### Matching a wanted formation energy within crystals that contain zinc

Which of 16 crystals that contain zinc has a formation energy of -1.54 eV/atom, within 0.07 eV/atom? The formation energy is calculated with SevenNet-0+D3(BJ) in SevenNet, one candidate at a time.

Values of volume per atom for the candidates, taken from earlier calculations:

```
candidate           volume per atom (Å³)
MgZnIn4O8 (F-43m)                  13.01
ZnHg2Te2Se (I-4m2)                 30.96
ZnBe2Cd3Te6 (P1)                   28.62
ZnSnN2 (Pna2_1)                    13.74
Zn2PI (R3m)                        25.74
MgZnTe2 (Pmn2_1)                   30.53
MgZnSn2O4 (P4mm)                   13.98
ZnSnO2 (Cm)                        16.08
MgZnSn2O6 (Pm)                     11.97
Zn5Cd2Te6S (R3m)                   28.63
ZnSnO3 (R3m)                       12.02
Mg2Zn2CdO5 (R3m)                   12.90
SrZnSbF (P4/nmm)                   21.58
MgZnO2 (Pmn2_1)                    12.03
MgZnCl4 (P2/m)                     21.95
ZnCd2Te3 (Imm2)                    32.35
```

Among crystals that contain zinc, those with a larger volume per atom have mostly had a higher formation energy in earlier results, and the choice of candidates follows this. The first candidate is Mg2Zn2CdO5, with a formation energy of -1.86 eV/atom. This is too low, so a crystal with a larger volume per atom comes next: ZnSnO2, with 16.08 Å³. It gives -1.30 eV/atom. A straight line through the last two points calls for a volume per atom of about 14.72 Å³. MgZnSn2O4, whose volume per atom is 13.98 Å³, comes nearest and gives -1.57 eV/atom. With the result inside the tolerance of the target, this crystal is the one sought. The search took three runs.